Target: a density of 5.684 g/cm³ ± 0.020 g/cm³ for Ga2CuAgSe4 (I-4). The setting varied is pressure, and each run is a PET-OMAD-S calculation in UPET. The available settings are limited to 0, 1.5, 3 and 6 GPa.

Starting at 1.5 GPa, the value obtained is 5.821 g/cm³. The value so far is too high. Since pressure raises the density, the next run used 0 GPa, which gave 5.689 g/cm³. The result falls within the tolerance, which completes the search.